The target is an in-plane stress of −1.71 GPa ± 0.20 GPa for Zn2TeS (R3m). The biaxial strain in the (0001) plane is varied, and each setting is evaluated with PBE+D3 in CP2K. Calculations are available only at -1.6, -0.8, +0.8 and +1.6 %.

An initial calculation at −0.8 % resulted in −0.89 GPa.

As the result is too high and more stretching needs more tensile stress, the search was moved accordingly. With −1.6 %, −1.85 GPa was obtained.

The target of −1.71 GPa is thereby met within the tolerance, and the search was stopped.